We look for the biaxial strain in the (001) plane at which CdCu2SnO4 (C2/m) has an in-plane stress of -3.340 GPa, within 0.300 GPa, and run PBEsol calculations in VASP to find it. The workflow accepts only -1.5, -0.75, +0.75 and +1.5 % as settings, so the answer has to come from this list.

Our first run uses +0.75 % and returns 1.646 GPa. With the value too high, we turn to -0.75 %, because more stretching needs more tensile stress. This run gives -1.672 GPa.

From the last two runs, a linear estimate gives about -1.50 %. The nearest setting we can use is -1.5 %, and it gives -3.372 GPa. With this result inside the tolerance, the search is complete.